At which pressure does the lattice parameter a of SrCaSn2O6 (Fm-3m) reach 8.031 Å, within 0.006 Å? To answer this I ran calculations with PBEsol in GPAW 26.7.0. Only the settings 0, 2.5, 5 and 7.5 GPa can be run, and no values in between.

At 0 GPa, the first calculation gave 8.071 Å. With the result too high, I relied on the fact that pressure usually shortens the lattice parameters. That points towards 5 GPa, which gave 7.993 Å. Drawing a straight line through the last two results, one arrives at about 2.6 GPa. The closest setting available is 2.5 GPa, and it gave 8.030 Å. With this result the target is met within the tolerance, after three runs.